Finding a wanted volume per atom among crystals that contain arsenic

Which of 13 crystals that contain arsenic has a volume per atom of 16.37 Å³, to within 0.60 Å³? We calculate the volume per atom one candidate at a time with WC in SIESTA 5.4.2. Below, each candidate is shown with its mean atomic mass, which is known beforehand.

```json
[
  {"candidate": "Cs4NiPdAs4", "structure": "C2/m", "mean atomic mass (u)": 99.64},
  {"candidate": "Cu2AuAsS4", "structure": "P-42m", "mean atomic mass (u)": 65.90},
  {"candidate": "Ga3As2N", "structure": "P3m1", "mean atomic mass (u)": 62.17},
  {"candidate": "AlInAs2", "structure": "I-42d", "mean atomic mass (u)": 72.91},
  {"candidate": "Al3InAs4", "structure": "P-43m", "mean atomic mass (u)": 61.93},
  {"candidate": "Ga5AsP4", "structure": "I-4m2", "mean atomic mass (u)": 54.74},
  {"candidate": "Al4In2As3N3", "structure": "Cm", "mean atomic mass (u)": 50.36},
  {"candidate": "Al4In2Sb3As3", "structure": "Cm", "mean atomic mass (u)": 77.30},
  {"candidate": "Cd2SiGeAs4", "structure": "I-4", "mean atomic mass (u)": 78.15},
  {"candidate": "BiAs6", "structure": "C2/m", "mean atomic mass (u)": 94.07},
  {"candidate": "Al3Ga3AsP5", "structure": "Cm", "mean atomic mass (u)": 43.33},
  {"candidate": "In2BiAs", "structure": "P-4m2", "mean atomic mass (u)": 128.39},
  {"candidate": "Li3As", "structure": "P6_3/mmc", "mean atomic mass (u)": 23.94}
]
```

The choice is guided by a trend seen in earlier results for crystals that contain arsenic: a higher mean atomic mass mostly means a larger volume per atom. We start with Cd2SiGeAs4, which gives 24.81 Å³. Since the value is too high, we move to Al3Ga3AsP5, which has a lower mean atomic mass (43.33 u). The result is 21.01 Å³. This is too high, so we go to a crystal with a lower mean atomic mass: Li3As, whose mean atomic mass is 23.94 u. It gives 16.15 Å³. This crystal is the one we were looking for.